## A target mean nearest-neighbour distance among crystals of space group R3m

We seek a crystal among 10 crystals of space group R3m with a mean nearest-neighbour distance of 2.3530 Å, within 0.0400 Å. The mean nearest-neighbour distance is computed for one candidate at a time. The calculations use rSCAN in VASP.

We already know the mean atomic mass of every candidate. The table lists these values.

| candidate | mean atomic mass (u) |
|---|---|
| TiSiC2 | 25 |
| GeTe | 100 |
| BaSrTi2O6 | 42 |
| B2AsN | 28 |
| Al2GaInP4 | 45 |
| HfSiC2 | 58 |
| BiSb | 165 |
| GaHgSbTe | 130 |
| ZrSiC2 | 36 |
| Cd5Se4S | 91 |

Among crystals of space group R3m, a higher mean atomic mass mostly goes with a larger mean nearest-neighbour distance. Earlier results show this. We use it to pick the next candidate. First candidate: GeTe, with a mean nearest-neighbour distance of 2.8163 Å. This is too high. So a crystal with a lower mean atomic mass comes next. That is Al2GaInP4, with a mean atomic mass of 45 u. It gives 2.3806 Å. The result meets 2.3530 Å. So this crystal is the answer.